Which of the calcium-doped crystals meets a target change in volume per atom

Here the question is which of 12 calcium-doped crystals reaches a change in volume per atom of -2.29 %, within 0.20 %. We answer it by calculating one candidate after another with PBEsol in VASP.

Earlier calculations supply the distance to the site's neighbours for all candidates, and the table below lists them.

| candidate | crystal structure | defect | mean distance to neighbours (Å) |
|---|---|---|---|
| ZnO | wurtzite | Ca-doped, cell of 36 atoms | 2.19 |
| K4CdAs2 | R-3m | Ca-doped, cell of 28 atoms | 3.62 |
| CsRbInAgBr6 | F-43m | Ca-doped, cell of 40 atoms | 2.78 |
| BaFe2As2 | I4/mmm | Ca-doped, cell of 25 atoms | 3.59 |
| LuAl2 | cubic Laves | Ca-doped, cell of 24 atoms | 3.26 |
| SnS2 | I4_1/amd | Ca-doped, cell of 24 atoms | 2.81 |
| LiNbO3 | R3c | Ca-doped, cell of 40 atoms | 2.27 |
| KCoO2 | P4/nmm | Ca-doped, cell of 32 atoms | 2.38 |
| SrCd2As2 | P-3m1 | Ca-doped, cell of 30 atoms | 3.08 |
| Sr2PH | P3m1 | Ca-doped, cell of 36 atoms | 2.88 |
| BaNi2P4 | I4/mmm | Ca-doped, cell of 28 atoms | 3.47 |
| LaAgPb5 | P4/mmm | Ca-doped, cell of 28 atoms | 3.44 |

For calcium-doped crystals, earlier results link a larger distance to the site's neighbours to a smaller change in volume per atom in most cases, and the search relies on this link.

For the first candidate, Ca-doped SnS2, the calculation gives 3.56 %.

The value lies above the target, and Ca-doped K4CdAs2, with a larger distance to the site's neighbours of 3.62 Å, comes next. The calculation yields -2.75 %.

A straight line through the last two results puts the target at a distance to the site's neighbours of about 3.56 Å. Of the candidates left, Ca-doped BaFe2As2 comes nearest with 3.59 Å, and it gives -2.28 %.

The search therefore ends with this crystal, after three runs.